# Search for the pressure at which RuMoTe2Se2 (P2/m) reaches a given lattice parameter a

The search looks for the pressure that brings the lattice parameter a of RuMoTe2Se2 (P2/m) to 5.492 Å within 0.002 Å, using LDA calculations in SIESTA. Runs are possible only at 0, 1, 2 and 4 GPa.

Starting at 0 GPa, the result is 5.532 Å.

So far the value is too high. Given that pressure usually shortens the lattice parameters, 2 GPa is run next and produces 5.510 Å.

The linear estimate from the last two runs is about 3.6 GPa. The next run uses the nearest available setting, 4 GPa, and gives 5.491 Å.

The tolerance is met, which completes the search after three runs.

The following table gives every run in order of execution.

\begin{tabular}{lr}
\hline
pressure (GPa) & a (Å) \\
\hline
0 & 5.532 \\
2 & 5.510 \\
4 & 5.491 \\
\hline
\end{tabular}